At which biaxial strain in the (001) plane does the mean nearest-neighbour distance of MoSiGe (I4mm) come to 2.5886 Å, within a tolerance of 0.0005 Å? To answer this, a series of LDA calculations was run in Quantum ESPRESSO 7.5. Calculations are available only at 0, +0.8, +1.6 and +2.4 %, so the answer can be given only in terms of these settings.

A first calculation at 0 % gives a value of 2.5986 Å. With the first run at one end of the range producing a value that was too high, only settings lying on one side were left to examine. Of these, +0.8 % came next, and the result was 2.5973 Å.

The change went the right way without going far enough, so a run further along, at +1.6 %, follows. It gives 2.5951 Å. The direction was right but the step was too small, so the search moves on to +2.4 %, where the result is 2.5884 Å. This lies within the tolerance of the target, and the search therefore ends here.